Finding a crystal with a set density among crystals of space group P4/mmm that contain nitrogen

Among 13 crystals of space group P4/mmm that contain nitrogen, the aim was a density of 10.29 g/cm³ to within 0.20 g/cm³. Each candidate was calculated in turn with PET-OMAD-S in UPET 0.3.1.

The table gives the mean atomic mass of each candidate, known in advance.

```
candidate	mean atomic mass (u)
TaMoN2	76
TiNbN2	42
MgZr2IN3	54
HfTiN2	64
NbInN2	59
ZrInN2	59
ZrHfN2	74
YScGa2N4	41
LuInN2	79
Sc2AlInN4	36
TaVN2	65
KN3	20
YInN2	58
```

In earlier results for crystals of space group P4/mmm that contain nitrogen, the density was mostly higher when the mean atomic mass was higher. The candidates were chosen with this in mind. The first candidate was TaVN2, with a density of 11.29 g/cm³. Too high: the next choice was NbInN2, whose mean atomic mass was lower at 59 u. The result was 8.41 g/cm³. A straight line through the last two results put the target at a mean atomic mass of about 63 u. Of those left, HfTiN2 came nearest, at 64 u, and gave 10.11 g/cm³. It met the target of 10.29 g/cm³, so no further crystals were examined.